Among 11 crystals of three elements, one with a longitudinal speed of sound of 4.898 km/s within 0.200 km/s is sought. PBEsol calculations in VASP 6.6.1, one candidate at a time.

Known volumes per atom of the candidates, taken from earlier calculations, are listed below.

| candidate | structure | volume per atom (Å³) |
|---|---|---|
| CuPN2 | I-42d | 9.5 |
| Na2SnO3 | Cmcm | 14.8 |
| ThAl8Cu4 | I4/mmm | 15.4 |
| ZrPtGe2 | P4/nmm | 17.0 |
| Cs4BrCl3 | Im-3m | 35.0 |
| Ti3VN4 | Pm-3m | 9.1 |
| AsP2N5 | Cm | 10.1 |
| Ca2Nb2O7 | C2/m | 15.8 |
| AlIn3As4 | P3m1 | 26.8 |
| Ba2AuP | Heusler | 28.9 |
| RbAlO2 | Fd-3m | 16.3 |

Previous results for crystals of three elements mostly pair a larger volume per atom with a lower longitudinal speed of sound, and candidates are chosen accordingly.

The first candidate, Ti3VN4, gives 10.060 km/s. The result is too high, which points to a larger volume per atom. The next candidate is therefore Ba2AuP, with a volume per atom of 28.9 Å³, and it gives 3.276 km/s. The last two results, joined linearly, point to a volume per atom of about 24.2 Å³. Of those left, AlIn3As4 is closest (26.8 Å³). Result 4.251 km/s. Below the target, so a smaller volume per atom is tried next. ZrPtGe2, at 17.0 Å³, gives 4.856 km/s. Match found after four runs: this crystal meets 4.898 km/s within tolerance.